The target is an effective electron mass of 0.8 mₑ, with a tolerance of 0.1 mₑ, among 10 crystals of space group P3. Each candidate is calculated in turn with r2SCAN in VASP.

Each candidate's band gap comes from earlier calculations and is shown in the following table.

<table>
<tr><th>candidate</th><th>band gap (eV)</th></tr>
<tr><td>Sc3Al3GaIn4BN12</td><td>1.7</td></tr>
<tr><td>ZnSiCl6</td><td>2.2</td></tr>
<tr><td>Si2GeSnS8</td><td>1.2</td></tr>
<tr><td>ScGaIn4N6</td><td>1.2</td></tr>
<tr><td>ZrSi2GeO8</td><td>5.3</td></tr>
<tr><td>YGaIn4N6</td><td>1.0</td></tr>
<tr><td>AlGaI6O18</td><td>3.9</td></tr>
<tr><td>Mg6Te4SeS</td><td>2.6</td></tr>
<tr><td>Tl2SnBiAsS6</td><td>1.2</td></tr>
<tr><td>GaIn4BN6</td><td>0.6</td></tr>
</table>

Among crystals of space group P3, a larger band gap has mostly gone with a larger effective electron mass in earlier results, and the search uses this as a guide. Starting with ScGaIn4N6, the calculation gives 0.2 mₑ. Too low. The search turns to AlGaI6O18, whose band gap of 3.9 eV is larger, and finds 0.8 mₑ. That makes it the crystal sought, and the search stops after two runs.